# Crystals that contain copper: identification of a crystal with a target Fermi velocity

This section searches 11 crystals that contain copper for a Fermi velocity of 3.53 ×10⁵ m/s, within 0.20 ×10⁵ m/s. Calculations are done individually with the unnamed code, using PBE+D3(BJ).

Known values of the mean atomic mass for all candidates are given in the following table.

```
candidate,structure,mean atomic mass (u)
CuScO2,P4/mmm,35
CuS,P4/nmm,48
CuCl2,CdI2 type,45
Cu2TeS,P4mm,72
ZnCuAsBr,R3m,71
AlCuTe2,Amm2,86
InCuO2,P4mm,53
GaCuO2,I4mm,41
CuCl2,fluorite,45
Cu2TeSe,Pmm2,83
CuBr2,P4/mmm,74
```

Among crystals that contain copper, a higher mean atomic mass has mostly been found together with a higher Fermi velocity in earlier results. This trend is used to select candidates. For Cu2TeSe, the first candidate, the calculated Fermi velocity is 5.25 ×10⁵ m/s. The result exceeds the target. The next candidate has a lower mean atomic mass: ZnCuAsBr (71 u), which gives 6.75 ×10⁵ m/s. With ZnCuAsBr the deviation increased, against the expected trend. The mean atomic mass alone does not account for the result, so further runs follow. Since the value is above the target, CuCl2 (CdI2 type) is chosen next for its lower mean atomic mass of 45 u. It yields 1.31 ×10⁵ m/s. A straight line through the last two results puts the target at a mean atomic mass of about 56 u. Of the remaining candidates, InCuO2 comes nearest (53 u), and it gives 5.48 ×10⁵ m/s. From a straight line through the two most recent results, the target lies at a mean atomic mass of about 49 u. The next run is therefore CuS (mean atomic mass 48 u), giving 3.50 ×10⁵ m/s. This meets the target of 3.53 ×10⁵ m/s, so the search ends with this crystal after five runs.